Exercise: search 15 films that contain gallium for a minimum direct gap of 0.860 eV. The tolerance is 0.030 eV. We calculate one candidate at a time with PBEsol in VASP.

Before starting, we collect the mean nearest-neighbour distance of each candidate. These results come from earlier calculations and appear in the table below.

```
candidate            crystal structure                    film  mean nearest-neighbour distance (Å)
GaInSb2(11-20)                     R3m                   8.9 Å                               2.6893
Al2Ga3Sb5(100)                    Imm2                   4.3 Å                               2.6105
Ga3In2As4P(100)                  I-4m2                   4.1 Å                               2.4302
AlGa2Sb2As(11-20)                 P3m1                   4.2 Å                               2.5122
AlGaS3(001)                       C2/m                  13.5 Å                               2.2620
Al4Ga2Bi3Sb3(11-20)                  –  9 Å, Bi at the surface                               2.6702
Ga2AsP(100)                      P-4m2                  13.7 Å                               2.3779
AlGaInN3(001)                     P2_1                   9.8 Å                               1.9023
GaInP2(11-20)                     P3m1                   6.0 Å                               2.3800
Al2GaInSb4(010)                     Cm                   8.8 Å                               2.6740
Al2GaInS6(010)                      Cm                   3.7 Å                               2.2266
Li2Ga2TeS3(11-20)                    –  8 Å, Te at the surface                               2.2888
AlGa3As2P2(11-20)                  R3m                   3.9 Å                               2.3317
AlGaCu2O4(001)                    Pnnm                   7.3 Å                               1.8421
Ga2In3As3P2(11-20)                 R3m                   6.2 Å                               2.4762
```

For films that contain gallium, earlier results link the mean nearest-neighbour distance to the minimum direct gap. A larger mean nearest-neighbour distance mostly comes with a smaller minimum direct gap. The search follows this trend.

Step 1: calculate Li2Ga2TeS3(11-20). The result is 1.670 eV. This is too high. So we choose a crystal with a larger mean nearest-neighbour distance: Al2GaInSb4(010), with 2.6740 Å. It gives 0.982 eV. We are above the target. We therefore move to a larger mean nearest-neighbour distance. The candidate GaInSb2(11-20) has 2.6893 Å and gives 0.870 eV. The result agrees with the target 0.860 eV within the tolerance. The search ends with this crystal after three runs.